The aim of this search is to find the biaxial strain in the (001) plane at which the density of Fe3Co2 (Fmmm) reaches 8.649 g/cm³, within 0.010 g/cm³. The question is answered with PBEsol calculations in VASP. Only the settings 0, +0.75, +1.5 and +2.25 % are available for the runs.

The initial run is made at +2.25 % and gives 8.492 g/cm³.

Stretching a crystal usually lowers its density, as is known from physics. With the current value too low, this fixes the side on which the next setting lies, and +1.5 % was therefore run. Its result was 8.568 g/cm³.

Drawing a straight line through the last two runs places the target near +0.70 %. The closest setting that can be used is +0.75 %, and there the result is 8.648 g/cm³.

This is within the tolerance, and the search ends here after three runs.